For Be (hcp), we looked for the pressure at which the c-axis Drude plasma energy was 4.784 eV, give or take 0.005 eV. We ran LDA in Elk at one setting after another. As a first step, done beforehand, the crystal structures had been relaxed with PBEsol. We restricted ourselves to 0, 2.5, 5 and 10 GPa, because no calculations could be carried out at any other setting.

The first run, at 0 GPa, gave 4.738 eV. We had started at one end of the range, and the result there was already too low. Because no setting lay further out on that side, the search could only continue in the other direction. The next run used 2.5 GPa and returned 4.763 eV.

Using a linear estimate from the last two runs, we expected the target at about 4.6 GPa. The run at 5 GPa, the nearest available setting, gave 4.787 eV. Since this was close enough to the target of 4.784 eV, no further runs were needed.